To find the biaxial strain in the plane normal to [001] at which Nb (bcc) has a shortest interatomic distance of 2.827 Å within 0.002 Å, runs at several settings are calculated with LDA in the unnamed code. Calculations are available only at -3, -2.5, -2, -1.5, -1, -0.5, 0, +0.5, +1, +1.5, +2, +2.5 and +3 %.

A first run at 0 % yields 2.813 Å.

The value found up to this point is too low. Stretching a crystal usually moves its atoms apart, so the search moves to +1.5 %, where the result is 2.826 Å.

The result is within the tolerance, and with that the search is complete after two runs.